## Which biaxial strain in the (001) plane brings TiPdPt2Si4 (Pm) to the wanted volume per atom

To find the biaxial strain in the (001) plane at which the volume per atom of TiPdPt2Si4 (Pm) comes to 14.308 Å³ (within 0.030 Å³), I did a series of LDA calculations with VASP 6.6.1. Keep in mind that the calculations can only be done at -4.5, -3, -1.5 and 0 %.

The run at 0 % came first, with 14.741 Å³.

With the current value too high, and given that stretching a crystal usually gives it more volume, the sensible next step was -1.5 %. It produced 14.528 Å³.

Drawing a straight line through the last two results puts the target near -3.0 %, so I went to the closest setting, -3 %, and got 14.319 Å³.

Since that falls inside the tolerance, no further runs were needed. In total it took three runs.